The aim is to find the pressure at which the density of K2Hg2BiSb (P-6m2) comes to 7.078 g/cm³, within 0.050 g/cm³. Calculations with PBEsol in VASP are used for this. Runs can be carried out at the following settings only: 0, 1, 2 and 3 GPa.

Starting at 0 GPa, the result is 6.378 g/cm³. As pressure raises the density, and the present result is too low, the setting 2 GPa lies on the appropriate side. Its run gives 7.112 g/cm³. This agrees with the target of 7.078 g/cm³ within the tolerance. The search stops.